Dependence of the lattice parameter c of MgCdSn2O6 (R3) on pressure

The aim is to find the pressure at which the lattice parameter c of MgCdSn2O6 (R3) reaches 13.880 Å, within 0.040 Å. Calculations with PBE in CP2K 2026.2 are used to answer this. Runs can be carried out at 0, 4, 8 and 16 GPa, and at no other settings.

The first run, at 8 GPa, gives 14.253 Å. It is known that pressure usually shortens the lattice parameters. With the current value too high, the search therefore continues at 16 GPa, where the result is 13.864 Å. In total two runs were needed, as this result falls within the tolerance. An interpolation between the calculated points places exactly 13.880 Å at about 15.67 GPa.